## Finding a crystal with a chosen maximum zone-centre phonon frequency without LO shift among crystals of space group R3

We want to find, among 9 crystals of space group R3, a crystal with a maximum zone-centre phonon frequency without LO shift of 679.31 cm⁻¹, allowing 20.00 cm⁻¹ either way. The maximum zone-centre phonon frequency without LO shift is calculated one candidate after another with PBE in Quantum ESPRESSO 7.5.

We start from what earlier calculations have already established, namely the mean nearest-neighbour distance of each candidate, given in the table that follows.

```
candidate   mean nearest-neighbour distance (Å)
NaLiTa2Se6                                2.530
NaLiTa2S6                                 2.399
NaLiTa2O6                                 1.998
ScAl2BiO6                                 1.973
Li2TaSbO6                                 1.983
LuAl2GaO6                                 1.936
NaLiNb2Se6                                2.512
Ru4Ge3C                                   2.190
Al5GaN6                                   1.908
```

Earlier results for crystals of space group R3 show that mean nearest-neighbour distance and maximum zone-centre phonon frequency without LO shift mostly move in opposite directions, so that a larger mean nearest-neighbour distance tends to go with a smaller value of maximum zone-centre phonon frequency without LO shift. We use this to guide the choice among the candidates. The first candidate is Al5GaN6, and its maximum zone-centre phonon frequency without LO shift comes out as 701.94 cm⁻¹. Since the result is too high, we choose LuAl2GaO6, whose mean nearest-neighbour distance of 1.936 Å is larger. The calculation gives 670.48 cm⁻¹. This is the crystal we were looking for, and it took two runs to find it.